The search determines the biaxial strain in the (0001) plane at which the density of Zr4HfO10 (R-3m) reaches 7.10 g/cm³ to within 0.01 g/cm³, using PBEsol calculations in the unnamed code. Values exist only at -1, 0, +1 and +2 %, with no intermediate settings.

The first run, at +1 %, gives 7.16 g/cm³.

With the current value too high, the search moves to +2 %, because stretching a crystal usually lowers its density. This setting gives 7.10 g/cm³. The target of 7.10 g/cm³ is thus met within the tolerance.